The question is which of 10 crystals that contain lithium has a longitudinal speed of sound of 5.178 km/s, within 0.070 km/s. The longitudinal speed of sound is calculated with r2SCAN in the unnamed plane-wave code, for one candidate at a time.

The following table collects known values. It lists the volume per atom of each candidate, as found in earlier calculations.

```
candidate,structure,volume per atom (Å³)
Sr2LiReO6,Fm-3m,12.08
Ba2SrCaLi4Bi4,C2/m,30.43
Ba2LiRuO6,Fm-3m,13.06
CsLiWO4,F-43m,21.48
Ca2LiReO6,Fm-3m,11.23
Li2MgBi,P4/mmm,20.94
Li4Mg3Bi,Im-3m,20.27
Li4Zn4As3P,P-43m,16.72
Ba2LiReO6,Fm-3m,13.40
LiZnAs,half-Heusler,17.16
```

The choice is guided by earlier results. For crystals that contain lithium, those with a larger volume per atom mostly show a lower longitudinal speed of sound.

The first calculation is for CsLiWO4. Its longitudinal speed of sound is 3.614 km/s. The value is too low. So the search moves to a smaller volume per atom. The next candidate is Ca2LiReO6 (11.23 Å³), which gives 6.021 km/s. A straight line through the last two results puts the target at a volume per atom of about 14.82 Å³. Of the candidates left, Ba2LiReO6 comes nearest, at 13.40 Å³. It gives 4.776 km/s. By a linear estimate, the target needs a volume per atom of about 12.70 Å³. Among the remaining crystals, Ba2LiRuO6 is closest (13.06 Å³). It gives 5.153 km/s. This is the crystal that was looked for. The search ends here.